We seek the strain along [001] under uniaxial stress at which the density of Nb3Os (Pm-3n) equals 11.29 g/cm³ to within 0.01 g/cm³. The calculations use PBE as implemented in VASP. Runs are limited to -1, 0, +1 and +2 %, and no intermediate settings are available.

At 0 %, the starting point, the result is 11.35 g/cm³.
Physically, stretching a crystal usually lowers its density. As the value so far is too high, the next run was made with +1 %, which yields 11.29 g/cm³.
The result is within the tolerance of the target value, so no further runs are needed.